Among 12 films with (100) faces that contain phosphorus, a crystal with an electron affinity of 4.04 eV, to within 0.05 eV, was sought. Candidates were calculated one after another with PBE0@PBE, using GPAW 26.7.0. Before these calculations, the structures were relaxed with PBE.

Values of the band gap for each candidate were available from earlier calculations and are listed in the following table.

```
candidate,crystal structure,film,band gap (eV)
Al6Ga4As5P5(100),–,"8 Å, P at the surface",2.565
AlGa2P3(100),Cmc2_1,11.6 Å,3.076
Na3PSe4(100),P-42_1c,11.1 Å,3.170
In5AsP4(100),Imm2,8.5 Å,2.286
AlGa3BP5(100),–,"9 Å, B at the surface",2.201
Al3Ga2As2P3(100),Imm2,7.9 Å,2.631
Ga3As2P(100),Imm2,4.0 Å,3.148
AlGa4P5(100),Imm2,5.8 Å,1.802
AlGa2P2N(100),Imm2,7.3 Å,1.919
AlPO4(100),I-4,7.6 Å,6.253
Al4GaAs2P3(100),Imm2,5.9 Å,1.693
Ga3In2P5(100),Imm2,6.0 Å,1.903
```

Earlier results for films with (100) faces that contain phosphorus showed that those with a larger band gap mostly had a smaller electron affinity, and this guided the choice of candidates.

The first calculation, for AlGa4P5(100), yielded 4.47 eV. As the value exceeded the target, the next candidate was AlGa2P3(100), whose band gap was larger at 3.076 eV. The result was 3.25 eV. A linear estimate based on the last two results gave a band gap of about 2.251 eV. The candidate In5AsP4(100), with 2.286 eV, was closest and resulted in 3.60 eV. The value lay below the target, so the search moved to a smaller band gap. For AlGa2P2N(100), with 1.919 eV, the calculation gave 4.08 eV. With this result the search was complete, as the crystal met the target.